For KHg2 (Imma), the thickness of a film with (110) faces is sought at which the mean nearest-neighbour distance comes to 3.3115 Å (within 0.0020 Å). Calculations with PBE in VASP were used for this. The available settings are limited to 4.5, 6.7, 9 and 11.2 Å.

At 11.2 Å, a value of 3.2921 Å is obtained. 6.7 Å was taken next, giving 3.3127 Å. This follows because the first run, made at an extreme setting, was too low, so only settings on one side were left. The target of 3.3115 Å is thus met within tolerance, and the search stops here.